Calculations with PBE in VASP determine at which biaxial strain in the (110) plane the volume per atom of Si3Sn (P-4m2) reaches 24.141 Å³, to within 0.040 Å³. The accessible settings are limited to -1, 0, +1 and +2 %.

The search starts at 0 %, which gives 23.868 Å³.

The value so far is too low. Since stretching a crystal usually gives it more volume, the next run uses +1 %, which gives 24.153 Å³.

The result lies close enough to 24.141 Å³, within the tolerance, and the search is complete.

Between the runs, interpolation gives about +0.96 % for a value of exactly 24.141 Å³.